Goal: find which of 11 films that contain zirconium has an ionisation energy of 7.42 eV, within 0.09 eV. The ionisation energy is calculated for one candidate at a time with PBE in CP2K.

Mean nearest-neighbour distance of each candidate, from earlier calculations:

```
candidate       crystal structure                    film  mean nearest-neighbour distance (Å)
Zr3Ti2O10(100)                  –  9 Å, Ti at the surface                                1.978
Zr3Hf2O10(100)                  –  9 Å, Hf at the surface                                2.049
ZrHfO4(100)                  Cmmm                  13.7 Å                                2.015
ZrO2(001)                  rutile                   8.1 Å                                2.023
ZrTiO4(010)                  P2/c                  11.0 Å                                1.922
ZrSiO4(001)                I4_1/a                  13.3 Å                                1.746
Zr3S2O4(100)                    –   7 Å, S at the surface                                2.149
ZrSe2(100)                 Pca2_1                  10.0 Å                                2.600
Zr3Se2O4(100)                   –  7 Å, Se at the surface                                2.183
ZrHfTi2O8(100)               Imm2                  10.1 Å                                1.921
ZrGeO4(001)                I4_1/a                   7.9 Å                                1.857
```

Guide for the choice: in earlier results for films that contain zirconium, mean nearest-neighbour distance and ionisation energy mostly move in opposite directions, a larger mean nearest-neighbour distance with a lower ionisation energy.

The first candidate is Zr3S2O4(100). Its ionisation energy comes out as 6.66 eV. Since the value is too low, ZrHfO4(100) is tried next for its smaller mean nearest-neighbour distance of 2.015 Å. It gives 7.40 eV. Found after two runs: this crystal is within the tolerance of the target value.